For NaLiMn4S8 (F-43m), at which pressure does the mean nearest-neighbour distance come to 2.3380 Å within 0.0060 Å? This is settled by PBEsol calculations in VASP. For reference, the available settings are 0, 5, 10 and 15 GPa, and no others.

First run at 5 GPa: 2.2920 Å.

Current result too low. Physically, pressure usually brings the atoms closer together. That points towards 0 GPa, which returns 2.3356 Å. This meets the target of 2.3380 Å to within the tolerance, and the search ends.